For PbO (Pbcm), the share of Pb replaced by Ba is varied until the calculated formation energy equals −2.320 eV/atom within 0.080 eV/atom. All runs use r2SCAN+D3(BJ) in VASP. Calculations are available only at the settings 0, 25, 50, 75 and 100 %.

Starting at 100 %, the calculation produces −2.871 eV/atom. The result of the first run, made at an end of the range, is too low. Only settings on one side are left, and 75 % comes next, giving −2.507 eV/atom. The value moved toward the target without reaching it. Continuing in the same direction, a run at 50 % gives −2.125 eV/atom. No available setting meets the tolerance. The settings 50 % and 75 % are neighbours, and the target of −2.320 eV/atom lies between their results, but neither result is close enough. The closer of the two is 75 %, with −2.507 eV/atom. A straight line between the two results reaches the target at about 63 %.

Each run mentioned above appears in the table below, listed in the order of its calculation.

| share replaced (%) | formation energy (eV/atom) |
|---|---|
| 100 | −2.871 |
| 75 | −2.507 |
| 50 | −2.125 |